Which of 10 crystals of space group F-43m has a minimum direct gap of 6.149 eV, within 0.200 eV? The minimum direct gap is calculated for one candidate at a time with PBEsol in CP2K.

Already available for all candidates is the mean atomic mass, listed here:

| candidate | mean atomic mass (u) |
|---|---|
| SiCO4 | 17.35 |
| TiSiO4 | 23.32 |
| ZrSiO4 | 30.55 |
| ZnAl4CdO8 | 29.55 |
| LaTiAlGeO6 | 38.24 |
| BaNaTiBiO6 | 51.32 |
| LaTiAlPbO6 | 51.70 |
| LaTiAlSnO6 | 42.85 |
| SiGeO4 | 27.45 |
| Mg4TeO7 | 28.07 |

Earlier results for crystals of space group F-43m show that those with a higher mean atomic mass mostly have a smaller minimum direct gap. This guides the choice of the next candidate.

Starting with TiSiO4, the minimum direct gap comes out at 4.281 eV. To bring the value up, a crystal with a lower mean atomic mass is chosen: SiCO4, at 17.35 u. It gives 6.153 eV. That matches the target of 6.149 eV, and the search stops with this crystal.